To locate the pressure at which TiC (rock salt) attains a volume per atom of 9.679 Å³ within 0.020 Å³, we performed LDA calculations in Quantum ESPRESSO 7.5 at several settings. Only the settings 0, 4, 8 and 12 GPa are admissible in the runs, which means that the search proceeds over these values alone.

The first run, at 8 GPa, gives 9.422 Å³.

As the current result is too low and pressure lowers the volume per atom, the search continues on the side this indicates, with 0 GPa. That run gives 9.678 Å³.

The target of 9.679 Å³ is thus met within the tolerance, which concludes the search.